Finding the share of Mg replaced by Ca at which MgSe (zinc blende) reaches a given mean nearest-neighbour distance

At which share of Mg replaced by Ca does MgSe (zinc blende) have a mean nearest-neighbour distance of 2.7091 Å, within 0.0100 Å? The calculations below, done with PBEsol in VASP, answer this. We can only run the calculations at 0, 16.7, 66.7, 83.3 and 100 %.

At 16.7 %, the first run gives 2.5823 Å. Too low. One point does not tell which way to move, so the next run is at 0 % and gives 2.5706 Å. Wrong direction. The next run is at 66.7 %, on the opposite side, and gives 2.6557 Å. The value moved toward the target but did not reach it. At 83.3 %, further along, it is 2.7117 Å. That is close enough to 2.7091 Å, so no further runs are needed.

All runs described above are listed below in the order they were made.

| share replaced (%) | mean nearest-neighbour distance (Å) |
|---|---|
| 16.7 | 2.5823 |
| 0 | 2.5706 |
| 66.7 | 2.6557 |
| 83.3 | 2.7117 |